I want the pressure at which the density of Mg2SiSnN4 (C2) reaches 4.59 g/cm³, within 0.02 g/cm³. I calculate it with PBE in VASP. I have no settings other than 0, 4, 8, 12 and 16 GPa to work with.

The first run, at 0 GPa, gives 4.19 g/cm³. I need to correct a value that is too low. Given that pressure raises the density, the setting to try is 4 GPa. It yields 4.30 g/cm³.

Drawing a straight line through the last two results, I expect the target at about 14.5 GPa. At 16 GPa, the nearest setting, the result is 4.59 g/cm³. That is within the tolerance, so I stop here.